Finding the biaxial strain in the (001) plane that gives TaVRu2 (P4/mmm) the right density of states near the Fermi level

At what biaxial strain in the (001) plane does TaVRu2 (P4/mmm) arrive at a density of states near the Fermi level of 0.86 states/eV per atom, give or take 0.01 states/eV per atom? The search below answers this with WC calculations in FLEUR. The crystal structures used here had previously been brought to equilibrium with r2SCAN. Because runs can only be performed at -2.25, -1.5, -0.75 and 0 %, the question comes down to choosing among these settings.

To begin with, a run at 0 % gives 0.96 states/eV per atom. The search began at the edge of the range, where the result turned out too high. That narrowed the options to settings on one side only, and the following run, with -0.75 %, gives 0.91 states/eV per atom.

A straight line through the last two runs reaches the target at about -1.50 %. The nearest available setting is -1.5 %, which gives 0.87 states/eV per atom. That falls inside the tolerance, which brings the search to a close.

The table below lists every run described above, in the order in which it was carried out.

```
strain (%),DOS within 0.2 eV of the Fermi level (states/eV per atom)
0,0.96
-0.75,0.91
-1.5,0.87
```